This section finds, by MACE-MPA-0 calculations in MACE, the strain along [010] under uniaxial stress at which the density of Zr2V3W4Mo (Cmm2) comes within 0.007 g/cm³ of 11.698 g/cm³. Calculations are available only at 0, +1, +2 and +3 %.

At +1 %, the calculation yields 11.740 g/cm³.

It is known that stretching a crystal usually lowers its density. As the value so far is too high, the search continued with +2 %. The result was 11.696 g/cm³.

This satisfies the tolerance for the target value 11.698 g/cm³, and the search ends after two runs.

An interpolated estimate of the setting for exactly 11.698 g/cm³ is +1.95 %.